The aim is to find, among 9 crystals that contain lanthanum, one whose minimum direct gap comes to 2.902 eV, within 0.070 eV. I ran PBEsol in VASP for one candidate at a time.

For reference, this table shows the formation energy of each candidate from earlier calculations.

```
candidate   structure  formation energy (eV/atom)
LaScAlBiO6         R3                     −2.9202
Ba2LaVO6         C2/m                     −2.9274
La4Zr3O12         R-3                     −3.5709
LaYTe3           P3m1                     −1.3402
LaScAl2O6      P4/nbm                     −3.2959
Ba2LaAg5O6       C2/m                     −1.4013
CsLaAsCl          R3m                     −1.4872
NaLaAu4O8         I-4                     −1.0961
Ba2LaNbO6        Pmm2                     −3.0325
```

Among crystals that contain lanthanum, the earlier calculations mostly pair a higher formation energy with a smaller minimum direct gap. I applied this rule only to crystals that contain lanthanum when choosing the next candidate. The search began with LaYTe3, which gave a minimum direct gap of 0.961 eV. Too low. I picked LaScAl2O6 next, with a lower formation energy of −3.2959 eV/atom, and obtained 2.860 eV. With this result within the tolerance, the search is over after two runs, and this is the crystal I was after.